Here we search for the biaxial strain in the (001) plane that brings the effective hole mass of Ge2SnPbSe4 (Pm) to 0.394 mₑ within 0.004 mₑ, using rVV10 in VASP 6.6.1. Keep in mind that runs are possible only at 0, +0.75, +1.5 and +2.25 %.

The first run, at +1.5 %, gives 0.412 mₑ. Too high. With only one point we do not yet know which way to move, so we run at +2.25 % and get 0.442 mₑ. A linear estimate from the last two runs puts the target near +1.05 %. We run at +0.75 %, the closest available setting, and get 0.396 mₑ. This matches the target of 0.394 mₑ within the tolerance, so the search stops after three runs.

For reference, all of these runs are collected here in the order they were carried out.

```
strain (%)  hole mass (mₑ)
1.5                  0.412
2.25                 0.442
0.75                 0.396
```